A target band gap among crystals of space group R3

We are looking for a crystal among 11 crystals of space group R3 whose band gap is 5.2 eV to within 0.2 eV. The band gap is calculated for one candidate after another, using PBE in Quantum ESPRESSO. For each candidate, the formation energy is known from previous calculations. These values are collected here.

<table>
<tr><th>candidate</th><th>formation energy (eV/atom)</th></tr>
<tr><td>FeNi2SbO6</td><td>-0.9781</td></tr>
<tr><td>TiBe2GeO6</td><td>-2.2598</td></tr>
<tr><td>Ti2FeRuO6</td><td>-2.0594</td></tr>
<tr><td>Sc2AlGa3In2O12</td><td>-2.2731</td></tr>
<tr><td>ScAl3O6</td><td>-3.0704</td></tr>
<tr><td>Y3GaO6</td><td>-3.0292</td></tr>
<tr><td>Na2NbSbO6</td><td>-1.9860</td></tr>
<tr><td>BaCo2SbAsO8</td><td>-1.3264</td></tr>
<tr><td>Cr2BiSbO6</td><td>-1.3752</td></tr>
<tr><td>Ca2TiGeO6</td><td>-2.6613</td></tr>
<tr><td>Al2RuBiO6</td><td>-1.8016</td></tr>
</table>

For crystals of space group R3, earlier results show that the formation energy and the band gap mostly move in opposite directions, so that a higher formation energy goes with a smaller band gap. We used this trend to pick the next candidate.

We start with Cr2BiSbO6. Its band gap is 0.2 eV.

Since we are below the target, we look for a lower formation energy. For Y3GaO6 it is -3.0292 eV/atom, and the result is 4.1 eV.

We need to bring the value up, so the next crystal should have a lower formation energy. We pick ScAl3O6 (-3.0704 eV/atom) and get 5.1 eV.

This is the crystal we were looking for, so the search ends here after three runs.